The aim is to find, among 11 crystals of three elements, one with a band gap of 4.982 eV within 0.100 eV. Candidates are calculated one at a time with HSE06 in VASP. Structural relaxation had been carried out earlier with PBEsol, not with the method of these calculations. For all candidates the mean atomic mass is known in advance, as listed here.

\begin{tabular}{lrr}
\hline
candidate & structure & mean atomic mass (u) \\
\hline
Si2Ge3Sn & C222 & 65 \\
ScGaN2 & Cm & 36 \\
Ca3AsN & Pnma & 42 \\
Li7NbO6 & R3 & 17 \\
Ca2NCl & R-3m & 32 \\
Hf3GeO8 & Immm & 61 \\
GeSn2N4 & P2\_1/m & 52 \\
SiGeO4 & Pmn2\_1 & 27 \\
In5AsP4 & I-4 & 77 \\
CuAgO & Cmme & 62 \\
Mg4TeS3 & P3m1 & 40 \\
\hline
\end{tabular}

For crystals of three elements, previous results indicate that the band gap is mostly smaller where the mean atomic mass is higher. Candidates are chosen accordingly.

1. Starting with In5AsP4, the result is 1.252 eV.
2. Since the result is too low, Ca2NCl is chosen next for its lower mean atomic mass of 32 u. The result is 3.496 eV.
3. The value lies below the target. The next candidate has a lower mean atomic mass: Li7NbO6, at 17 u, which gives 5.252 eV.
4. The result exceeds the target, so the search turns to a higher mean atomic mass. With SiGeO4, whose mean atomic mass is 27 u, the value is 4.929 eV.

This crystal fulfils the requirement. No further candidates are examined.